## The maximum zone-centre vibration frequency of ZrZnN2 (P3m1) as a function of share of Zr replaced by Ti

At which share of Zr replaced by Ti does the maximum zone-centre vibration frequency of ZrZnN2 (P3m1) reach 681 cm⁻¹, within 1 cm⁻¹? We answered this with calculations using PBEsol in Quantum ESPRESSO. Calculations are available only at 0, 33.3, 66.7 and 100 %, so the answer is limited to these settings.

At 33.3 %, the starting point, the result is 684 cm⁻¹.

As the result is too high and the direction is not yet known, a second run at 0 % followed, giving 681 cm⁻¹.

That is close enough to the target, 681 cm⁻¹, and the search stops here after two runs.